Among 13 crystals of space group P-6m2 that contain nickel, the task is to identify a crystal whose density of states near the Fermi level equals 0.41 states/eV per atom within 0.02 states/eV per atom. Each candidate in turn is calculated with PBE in CP2K. Before these calculations, the structures were relaxed with a different method, PBEsol. For all candidates the mean atomic mass is available in advance, as shown below.

| candidate | mean atomic mass (u) |
|---|---|
| In2Ni3Ag | 85.6 |
| Al3Ni | 34.9 |
| AlNi4As3 | 60.8 |
| Al7Ni | 30.9 |
| NiCu3 | 62.3 |
| NiRu5 | 94.0 |
| Co2NiIr | 92.2 |
| In2Ni3Sn | 87.4 |
| In2Ni3Pd | 85.4 |
| Ni4SiGe | 55.9 |
| Ni3Ge2 | 64.3 |
| NiPd2RuGe2 | 86.3 |
| In2Ni3Cu | 78.2 |

Earlier results for crystals of space group P-6m2 that contain nickel indicate that a higher mean atomic mass mostly goes together with a higher density of states near the Fermi level. The choice of candidates was based on this. The search begins with Co2NiIr, for which the calculation gives 1.16 states/eV per atom. With the result too high, Al3Ni is chosen next for its lower mean atomic mass of 34.9 u. It gives 0.41 states/eV per atom. The result agrees with the target of 0.41 states/eV per atom within the tolerance, and the search among the crystals ends here.